**The band gap of SiO2 (P4_12_12) as a function of thickness of a film with (001) faces**

To determine the thickness of a film with (001) faces that gives SiO2 (P4_12_12) a band gap of 5.26 eV (within 0.01 eV), I performed calculations with HSE06 in VASP 6.6.1. The crystal structures used here had previously been relaxed with PBE. Calculations are available only at the following settings: 7.1, 8.9, 10.7 and 12.4 Å.

A first calculation at 8.9 Å yields 5.32 eV. Being above the target, this result calls for a second run to establish the direction. At 12.4 Å I obtain 5.40 eV.

The direction was wrong. On the other side, at 7.1 Å, I find 5.26 eV. This meets the target of 5.26 eV within the tolerance, which concludes the search.